Question: at which biaxial strain in the (0001) plane does the mean nearest-neighbour distance of CoNiRuSi6 (P3m1) reach 2.3322 Å, within 0.0006 Å? Answered by calculations with PET-OMat-S in UPET 0.3.1. Settings that can be run are limited to -1.5, -0.75, 0, +0.75 and +1.5 %.

At 0 % the first run gives 2.3381 Å. With the value too high, -0.75 % is taken next, since stretching a crystal usually moves its atoms apart. Obtained: 2.3335 Å.

Still short of the target. Next run further on, at -1.5 %: 2.3304 Å. Between -1.5 % and -0.75 % there is no further setting, and the target 2.3322 Å lies between their results without either being within tolerance. Nearest result: 2.3335 Å, from -0.75 %. Estimated crossing by straight line: about -1.06 %.

Runs, in chronological order:

| strain (%) | mean nearest-neighbour distance (Å) |
|---|---|
| 0 | 2.3381 |
| -0.75 | 2.3335 |
| -1.5 | 2.3304 |